To find the strain along [100] under uniaxial stress that brings the uniaxial stress of Ge4Te3Se (Pm) to 0.741 GPa (tolerance 0.080 GPa), we ran a series of r2SCAN+rVV10 calculations in VASP. Within this study, runs can be made at -1.6, -0.8, +0.8 and +1.6 % and at no other setting.

We started at +1.6 %, which gives 0.947 GPa. At this stage the result was too high. It is known that more stretching needs more tensile stress, so +0.8 % was chosen next, giving 0.689 GPa. The result agrees with the target of 0.741 GPa within the tolerance, so the search stopped here.